## Finding the right pressure for a chosen density in BaSrTi2O6 (P4/mmm)

At which pressure does the density of BaSrTi2O6 (P4/mmm) reach 5.895 g/cm³, within 0.030 g/cm³? Calculations with PET-MAD-S 1.6 in UPET can answer this. Runs were possible at a fixed set of settings only. These were 0, 3, 6 and 12 GPa.

A first calculation at 3 GPa gives 5.708 g/cm³. The current value is too low. Here the physics helps, since pressure raises the density. The next setting is therefore 6 GPa. It gives 5.799 g/cm³.

A linear estimate puts the target at roughly 9.2 GPa. We try 12 GPa, the nearest setting, and get 5.968 g/cm³. No setting hits the target. 6 GPa and 12 GPa sit next to each other, and their results bracket 5.895 g/cm³. Both miss by more than the tolerance allows. 12 GPa comes closest, at 5.968 g/cm³. Drawing a straight line between them puts the target near 9.4 GPa.